# Search among films with (11-20) faces for a target ionisation energy

Which of 14 films with (11-20) faces has an ionisation energy of 4.598 eV, within 0.100 eV, is determined with PBE in CP2K, the ionisation energy being calculated for one candidate at a time. The geometries were taken from an earlier relaxation with PBEsol.

Earlier calculations give the following values of the band gap for the candidates.

\begin{tabular}{lrrr}
\hline
candidate & crystal structure & film & band gap (eV) \\
\hline
SiGe5C2(11-20) & P3m1 & 3.6 Å & 0.42 \\
La2MgTiO6(11-20) & R-3 & 5.6 Å & 3.46 \\
Y3AlN4(11-20) & R-3m & 8.3 Å & 0.53 \\
AlGaAsN(11-20) & P3m1 & 3.6 Å & 2.28 \\
Zn3CdHgS5(11-20) & R3m & 7.8 Å & 1.81 \\
In3SbAsP(11-20) & P3m1 & 4.4 Å & 1.50 \\
TiZnO3(11-20) & R-3 & 5.1 Å & 2.81 \\
Zn5Se2S3(11-20) & R3m & 5.8 Å & 2.54 \\
SnC(11-20) & wurtzite & 7.1 Å, H-capped & 2.87 \\
Mg4SiGe(11-20) & R-3m & 11.2 Å & 0.16 \\
BaSrHgAs2(11-20) & P3m1 & 6.9 Å & 0.99 \\
B2PN(11-20) & P3m1 & 8.6 Å & 0.84 \\
ScAlO3(11-20) & R3c & 5.1 Å & 3.60 \\
Ga5Sb2As2P(11-20) & R3m & 8.2 Å & 0.80 \\
\hline
\end{tabular}

For films with (11-20) faces, a larger band gap has mostly been found together with a higher ionisation energy. The next candidate is chosen on this basis. Zn5Se2S3(11-20) is calculated first and yields 5.836 eV. Since the target has been exceeded, In3SbAsP(11-20) is chosen for its smaller band gap of 1.50 eV, and it gives 5.129 eV. With a straight line through the last two results, the target is placed at a band gap of about 0.72 eV. Of the candidates left, Ga5Sb2As2P(11-20) is nearest, at 0.80 eV, and the result is 4.781 eV. The last two results, joined by a straight line, suggest a band gap of about 0.43 eV. Among those left, SiGe5C2(11-20) (0.42 eV) is closest, and it gives 4.571 eV. The target is met by this crystal, so no further candidates are examined.